The target is a formation energy of -0.480 eV/atom, within 0.080 eV/atom. The candidates are 13 crystals of four elements. One candidate at a time is calculated with PBEsol in SIESTA 5.4.2.

The following table shows the mean nearest-neighbour distance for each candidate. The values come from earlier calculations.

| candidate | mean nearest-neighbour distance (Å) |
|---|---|
| Cs2TiPCl (P-6m2) | 2.99 |
| SiGeSn2O8 (C2/m) | 1.87 |
| Mg2HgSe2S (Cmc2_1) | 2.51 |
| TiNbAl4Ru2 (P-4m2) | 2.68 |
| Sr2SeSO6 (Pm) | 1.85 |
| Al5CuWMo (P4/mmm) | 2.66 |
| FeCuP2O7 (C2) | 1.63 |
| Y2GaInN4 (I-4m2) | 2.19 |
| Na2CuPbBr6 (Fm-3m) | 2.84 |
| Rb2LiRhCl6 (P-3m1) | 2.58 |
| TaVCN (R3m) | 2.10 |
| Ga4GeSb2Se (I-42m) | 2.53 |
| Ba2ZrSnO6 (P4/mmm) | 2.25 |

The choice of candidate follows a rule for crystals of four elements. In earlier results, a larger mean nearest-neighbour distance mostly came with a higher formation energy.

Candidate one is Sr2SeSO6. The calculated value is -2.186 eV/atom. The value is too low. The search moves to a larger mean nearest-neighbour distance. For TiNbAl4Ru2, with 2.68 Å, the result is -0.447 eV/atom. This crystal meets the target of -0.480 eV/atom. The search ends here.